Candidates from crystals of space group Cmm2 for a given formation energy

Target: a formation energy of -2.4376 eV/atom, within 0.1000 eV/atom, for one of 13 crystals of space group Cmm2. Calculations are done one at a time with PBEsol in the unnamed plane-wave code.

The table below gives the mean nearest-neighbour distance of the candidates as found in earlier calculations.

| candidate | mean nearest-neighbour distance (Å) |
|---|---|
| Cu3AsSe2S2 | 2.284 |
| ZrSiGe2O8 | 1.854 |
| TiNbSiGe | 2.558 |
| Al2Ga2Sb3P | 2.506 |
| TaNb2WO8 | 2.001 |
| NaYAu5Ir5 | 2.665 |
| ZnCd3Se2S2 | 2.443 |
| NiCu3Se2S2 | 2.253 |
| NaYCu5Ir5 | 2.527 |
| Ta2MoO8 | 1.879 |
| MnCu3Se2S2 | 2.235 |
| Zr2TiSiO8 | 1.893 |
| Zn2Hg3Pb3Se8 | 2.590 |

For crystals of space group Cmm2, earlier results link a larger mean nearest-neighbour distance with a higher formation energy in most cases. Candidates are picked with this in mind. For ZnCd3Se2S2, taken first, the formation energy is -0.6269 eV/atom. To bring the value down, Zr2TiSiO8 is chosen (mean nearest-neighbour distance 1.893 Å, smaller). Result: -3.1092 eV/atom. On a linear estimate, the required mean nearest-neighbour distance is about 2.042 Å. The nearest remaining crystal, TaNb2WO8 with 2.001 Å, gives -2.4478 eV/atom. Match found. The search ends with this crystal.